Ionisation energy of films with (11-20) faces and selection of a candidate

A crystal with an ionisation energy of 6.57 eV, within a tolerance of 0.10 eV, is sought among 11 films with (11-20) faces. Calculations are performed one crystal at a time, with HSE06@PBE in GPAW 26.7.0. Prior to these calculations, the structures had been relaxed using PBE.

Earlier calculations provide the band gap for every candidate, as shown below.

| candidate | crystal structure | film | band gap (eV) |
|---|---|---|---|
| Li2TaSbO6(11-20) | R-3 | 7.8 Å | 3.8 |
| HgCdTe2(11-20) | – | 7 Å, Te at the surface | 1.6 |
| CsBiF6(11-20) | R-3 | 8.2 Å | 5.2 |
| GeSn2Te2Se(11-20) | P3m1 | 4.3 Å | 1.3 |
| MgCd2Te3(11-20) | P3m1 | 7.0 Å | 2.4 |
| InP(11-20) | wurtzite | 8.4 Å | 2.0 |
| Ga3AlN4(11-20) | P3m1 | 4.8 Å | 2.5 |
| Mg3Se2S(11-20) | P3m1 | 6.2 Å | 3.6 |
| Mg3ZnO4(11-20) | P3m1 | 4.9 Å | 3.9 |
| YBiO3(11-20) | P3m1 | 7.5 Å | 3.8 |
| Li3As(11-20) | P6/mmm | 11.3 Å | 1.4 |

For films with (11-20) faces, earlier results indicate that the ionisation energy is mostly higher where the band gap is larger. The candidates are chosen on this basis. A first calculation for MgCd2Te3(11-20) gave an ionisation energy of 5.87 eV. To bring the value up, the next pick had a larger band gap. It was Ga3AlN4(11-20), whose band gap was 2.5 eV, and the result was 6.37 eV. As the last result is too low, Mg3Se2S(11-20), with a larger band gap (3.6 eV), was calculated next and gave 6.61 eV. The target of 6.57 eV is thereby met within the tolerance, and this crystal is identified as the one sought.